Among 12 crystals of space group Pmn2_1, the workflow searches for one with a mean nearest-neighbour distance of 2.548 Å within 0.030 Å. The mean nearest-neighbour distance is obtained from rev-vdW-DF2 calculations in VASP, one candidate at a time.

The following table gives the mean atomic mass of every candidate, which is known in advance.

| candidate | mean atomic mass (u) |
|---|---|
| MgSnTeS | 75.7 |
| Sn2SeS | 87.1 |
| ZrI2 | 115.0 |
| Pb2SeS | 131.4 |
| Ge2SeS | 64.1 |
| CdSnTeSe | 109.4 |
| ReWTe2S2 | 114.9 |
| ZnSnTe2 | 109.8 |
| WSnSe4 | 103.1 |
| SiAs2C | 47.5 |
| MgSnF4 | 36.5 |
| GeSnS2 | 63.9 |

In earlier results for crystals of space group Pmn2_1, the mean nearest-neighbour distance mostly rises with the mean atomic mass, so that a higher mean atomic mass goes with a larger mean nearest-neighbour distance. The candidates are chosen accordingly. The first candidate is MgSnF4, with a calculated mean nearest-neighbour distance of 2.098 Å. To bring the value up, the next candidate should have a higher mean atomic mass. The choice is MgSnTeS, at 75.7 u, which gives 2.760 Å. The last two results, joined by a straight line, meet the target at a mean atomic mass of about 63.1 u. Of the remaining crystals, GeSnS2 (63.9 u) is closest. It gives 2.556 Å. This value matches 2.548 Å within the tolerance, so this crystal is the one that was looked for.